# Value of pressure giving a required density for ZnIn2Te4 (I-4)

Which pressure gives ZnIn2Te4 (I-4) a density of 6.45 g/cm³, within 0.04 g/cm³? This is determined with r2SCAN in the unnamed plane-wave code. No settings other than 0, 1.5, 3 and 6 GPa are available for runs.

The first run, at 0 GPa, gives 5.57 g/cm³. So far the result is too low, and because pressure raises the density, the search moves to 3 GPa: 6.06 g/cm³. A straight line through the last two runs reaches the target at about 5.4 GPa. The nearest available setting, 6 GPa, gives 6.43 g/cm³. This is within the tolerance. The search is complete after three runs.